We looked among 12 crystals that contain antimony for one whose density came to 6.573 g/cm³, within 0.080 g/cm³, calculating one candidate after another with PBE in VASP. The known mean atomic mass of the candidates is shown in the following table.

| candidate | mean atomic mass (u) |
|---|---|
| LiSb7 (Fm-3m) | 107 |
| KCaHfSbO6 (Imm2) | 48 |
| Be2BiSb3 (P-3m1) | 99 |
| InSb3 (Cu3Au type) | 120 |
| Si2Sb5Se (P4/mmm) | 93 |
| Sb5S2 (C2/m) | 96 |
| BiSb4 (R-3m) | 139 |
| BiSb3O2 (Fd-3m) | 101 |
| CdSb2O4 (P-3m1) | 60 |
| La2SbAs3 (P-6m2) | 104 |
| Ga2SbAs (P3m1) | 84 |
| PdSb3 (Fm-3m) | 118 |

Previous calculations on crystals that contain antimony had shown a tendency for the density to be higher when the mean atomic mass was higher. That tendency guided which candidate came next.

1. The first candidate was Sb5S2, with a density of 5.398 g/cm³.
2. The value was too low, pointing to a higher mean atomic mass. The next candidate, InSb3 with 120 u, gave 7.159 g/cm³.
3. Joining the last two results with a straight line suggested a mean atomic mass near 112 u. LiSb7, at 107 u, was the nearest remaining choice and gave 6.703 g/cm³.
4. A linear estimate from the last two results pointed to a mean atomic mass of roughly 103 u. The closest candidate left was La2SbAs3 (104 u), which gave 6.608 g/cm³.

This crystal met the target, and the search ended there.